### Selection of crystals that contain mercury by volume per atom

The aim is to identify, among 12 crystals that contain mercury, a crystal with a volume per atom within 0.60 Å³ of 12.22 Å³. The volume per atom is obtained with SevenNet-l3i5 in SevenNet 0.13.0 for a single candidate at a time.

The following table gives the mean atomic mass of every candidate, which is available beforehand:

```json
[
  {"candidate": "ZnHg2Se2S", "structure": "Cm", "mean atomic mass (u)": 109.43},
  {"candidate": "Ta3Nb3HgSn", "structure": "R3", "mean atomic mass (u)": 142.61},
  {"candidate": "ZnHg3S4", "structure": "Amm2", "mean atomic mass (u)": 99.42},
  {"candidate": "CdHgO2", "structure": "P3m1", "mean atomic mass (u)": 86.25},
  {"candidate": "MgHgS2", "structure": "P-4m2", "mean atomic mass (u)": 72.25},
  {"candidate": "Hg4TeSe3", "structure": "P3m1", "mean atomic mass (u)": 145.86},
  {"candidate": "Lu4MgHgS8", "structure": "F-43m", "mean atomic mass (u)": 84.38},
  {"candidate": "HgSiSnO", "structure": "R3m", "mean atomic mass (u)": 90.85},
  {"candidate": "HgGeO3", "structure": "R32", "mean atomic mass (u)": 64.24},
  {"candidate": "AlInHgTe2Se2", "structure": "C2", "mean atomic mass (u)": 107.93},
  {"candidate": "Mn4Hg2TeSe5", "structure": "P3m1", "mean atomic mass (u)": 95.28},
  {"candidate": "GaHgSbTe", "structure": "R3m", "mean atomic mass (u)": 129.92}
]
```

For crystals that contain mercury, previous results indicate that the volume per atom is mostly larger where the mean atomic mass is higher. The choice of the next candidate is based on this trend. For ZnHg2Se2S, the first candidate, the calculation yields 26.96 Å³. A lower mean atomic mass is called for, as the last value was too high. For HgGeO3, with a mean atomic mass of 64.24 u, the calculation gives 12.25 Å³. This crystal therefore meets the requirement, and the search ends.